Finding the share of Ga replaced by In that gives Ga5As3P2 (Imm2) the wanted formation energy

To find the share of Ga replaced by In that gives Ga5As3P2 (Imm2) a formation energy of -0.2697 eV/atom (within 0.0080 eV/atom), I ran VASP with PBEsol at several settings. The calculations can only be done at 0, 40, 60, 80 and 100 %, so those are the values to pick from.

The starting point was 60 %, which gave -0.2343 eV/atom. That is too high. One run doesn't tell which way to go, so I ran a second one at 80 %. It gave -0.2177 eV/atom. From the last two runs, a linear estimate gives roughly 17 %. So I ran 0 %, the nearest setting. That gave -0.3450 eV/atom. A linear estimate from the last two runs puts the target near 47 %. I used 40 %, the closest setting available. The result was -0.2712 eV/atom. This lies within the tolerance of the target. The search took four runs.